Among 16 crystals of space group C2/m, we seek one whose longitudinal speed of sound equals 3.42 km/s within 0.20 km/s, evaluating the candidates one after another with PET-MAD-S 1.6 in UPET 0.3.1. For each candidate, the mean atomic mass is already available, as shown in the following table.

```
candidate    mean atomic mass (u)
Hg2Sn2Te3Se                137.55
W6Mo                       171.28
Pb3SeS2                    127.45
Li2LuBiS4                   65.76
Si3Sn                       50.74
SnBiSbTe4                  137.12
HfNb3N4                     64.15
HfNb2N3                     67.72
Ag2Pt3                     160.20
YSc4AlIn2N8                 39.84
ScAl4InN6                   29.31
TiNbN2                      42.20
W2MoSi6                     70.24
Rb12IBr10Cl                 82.79
Ge3SnSe4                    81.56
Na2AlCoO4                   24.49
```

For crystals of space group C2/m, earlier results indicate that the longitudinal speed of sound is mostly lower where the mean atomic mass is higher, and the search made use of this. The search starts with W2MoSi6, for which the longitudinal speed of sound is 7.01 km/s. This is too high, so a crystal with a higher mean atomic mass comes next: Hg2Sn2Te3Se, whose mean atomic mass is 137.55 u. It gives 2.89 km/s. From the last two results, a linear estimate suggests a mean atomic mass of about 128.89 u. Among the remaining crystals, Pb3SeS2 (127.45 u) lies nearest and gives 3.38 km/s. That places it within the tolerance, and the search concludes after three runs.